This search uses PBE in VASP 6.6.1 to find the pressure at which MoP (WC type) reaches a lattice parameter c of 3.1511 Å within 0.0020 Å. Keep in mind that the search is limited to the settings 0, 4, 8 and 16 GPa, because runs can only be carried out at these.

The first run, at 0 GPa, gives 3.1908 Å.

The result so far is too high. Since pressure usually shortens the lattice parameters, the next setting should lie on the side that corrects this, so we ran 4 GPa, which gave 3.1797 Å.

Drawing a straight line through the last two results, we expect the target near 14.3 GPa. We take the closest setting we can, 16 GPa, and get 3.1509 Å.

This result meets the target within the tolerance, so we stopped the search at this point.